Among 12 crystals of four elements, I looked for one with a minimum direct gap of 3.8 eV, within 0.1 eV. I calculated the minimum direct gap with SCAN in GPAW, one candidate at a time. I took the crystal structures as relaxed with r2SCAN and did not relax them again. Each candidate is listed below with its mean atomic mass, known in advance.

```
candidate,mean atomic mass (u)
NaLiNb2O6 (R3),31
ZrSiN2O (Cc),33
K2GaBO4 (F-43m),28
YScAlN3 (Imm2),34
Rb2NaRhF6 (Fm-3m),41
ScAg2SbS4 (P2/m),64
BaZnAsF (P4/nmm),74
BaCaZr2O6 (I-42m),46
Zn2Ga3InO8 (R-3m),42
Zr2SiSnO8 (Imm2),38
Zn2BeTeSe2 (P3m1),71
NaTl2RhF6 (Fm-3m),65
```

The choice of candidates follows earlier results for crystals of four elements: there, those whose mean atomic mass is higher mostly have a minimum direct gap that is smaller. The first candidate was BaZnAsF. Its minimum direct gap came out as 0.5 eV. Since the result was too low, the next candidate needed a lower mean atomic mass. I chose NaLiNb2O6, with 31 u, and got 3.8 eV. This crystal is the one I was looking for, so the search ends here.